For CsTlF3 (Fm-3m), the question is what biaxial strain in the (110) plane gives a minimum direct gap of 3.75 eV, within 0.01 eV. Runs at different settings were calculated in GPAW with HSE06@PBE. The crystal structures used here had been relaxed beforehand with a different method, PBE. Calculations can only be carried out at the following settings: -1.6, -0.8, 0, +0.8 and +1.6 %.

Starting at +1.6 %, the calculated value is 3.92 eV.

Since the first result was too high and it came from the setting at the very end of the range, the search had to move in the only direction left. This led to 0 %, which gave 3.85 eV.

The last two results suggest, using a straight line, that the target lies at about -2.29 %. The run at -1.6 %, the nearest available setting, gives 3.75 eV.

This is within the tolerance of the target, so the search ends here.